# Selecting from crystals that contain caesium on the basis of bulk modulus

Using the unnamed code at the r2SCAN level, we calculate the bulk modulus of 12 crystals that contain caesium one at a time until a value of 21 GPa, within 1 GPa, is found. The volume per atom of each candidate, known from earlier calculations, is listed below.

<table>
<tr><th>candidate</th><th>structure</th><th>volume per atom (Å³)</th></tr>
<tr><td>CsCd4P3</td><td>R-3m</td><td>26.315</td></tr>
<tr><td>CsPbBr3</td><td>cubic perovskite</td><td>41.842</td></tr>
<tr><td>Cs3RbH4</td><td>Pm-3m</td><td>31.319</td></tr>
<tr><td>CsCrS2</td><td>R-3m</td><td>23.123</td></tr>
<tr><td>CsRbSnCl6</td><td>F-43m</td><td>30.691</td></tr>
<tr><td>CsLiMoO4</td><td>F-43m</td><td>21.279</td></tr>
<tr><td>CsRb3F4</td><td>Pm-3m</td><td>23.748</td></tr>
<tr><td>Cs2WCl6</td><td>Fm-3m</td><td>30.470</td></tr>
<tr><td>Cs3Rb2Ca2As3</td><td>Imm2</td><td>38.164</td></tr>
<tr><td>Cs2PtI2Cl2</td><td>Cmmm</td><td>41.786</td></tr>
<tr><td>CsScMo2O8</td><td>P-3m1</td><td>19.865</td></tr>
<tr><td>CsPbI3</td><td>cubic perovskite</td><td>50.812</td></tr>
</table>

For crystals that contain caesium, earlier data suggest that the bulk modulus is mostly lower where the volume per atom is larger, which is used to direct the search.

CsCrS2 is calculated first and gives 57 GPa. With the value too high, a larger volume per atom is sought, and CsPbBr3 (41.842 Å³) is selected. It returns 21 GPa. Agreement with 21 GPa is achieved within the tolerance, identifying this crystal as the one sought.